Finding the biaxial strain in the (001) plane at which Sc2GeTe4 (I-4m2) reaches a given volume per atom

The task is to determine at which biaxial strain in the (001) plane the volume per atom of Sc2GeTe4 (I-4m2) comes to 28.58 Å³ within 0.06 Å³. Each run is a PBEsol calculation in GPAW. Only the settings 0, +0.8, +1.6 and +2.4 % are open to calculation, so the search proceeds over this list alone.

We begin at 0 % and obtain 27.80 Å³. At this stage the value is too low. It is known that stretching a crystal usually gives it more volume, and so the setting +1.6 % should bring the value closer to the target. The run gives 28.61 Å³. This is within the tolerance of the target, so the search ends here.